**Finding a target elastic constant C11 in crystals that contain potassium**

This search covers 10 crystals that contain potassium. The target is an elastic constant C11 of 281 GPa, within 10 GPa, and each candidate gets its own MACE-MPA-0 run in MACE. Earlier calculations give the formation energy of each candidate. They are listed below.

```
candidate  structure  formation energy (eV/atom)
K2NbBiO6       Fm-3m                       −1.92
KLaNb2O6      P4/mmm                       −2.82
KLaHf2O6       Fm-3m                       −3.37
KSr2AsCl2      P-6m2                       −1.75
KLaZr2O6       Fm-3m                       −3.19
KScNb2O6      P4/mmm                       −2.54
KTiPI            R3m                       −0.82
KAg2PS4        I-42m                       −0.49
RbKNb2O6        P4mm                       −2.56
KLaTi2O6       Fm-3m                       −3.15
```

For crystals that contain potassium, those with a higher formation energy mostly have a lower elastic constant C11. We use this to choose the next candidate.

1. We start with KLaHf2O6, which gives 332 GPa.
2. The value is above the target. We move to a higher formation energy and try KLaNb2O6 (−2.82 eV/atom), which gives 311 GPa.
3. The linear estimate is a formation energy of about −2.03 eV/atom. The closest remaining candidate is K2NbBiO6, at −1.92 eV/atom, which gives 275 GPa.

The result meets the target of 281 GPa, so this is our crystal.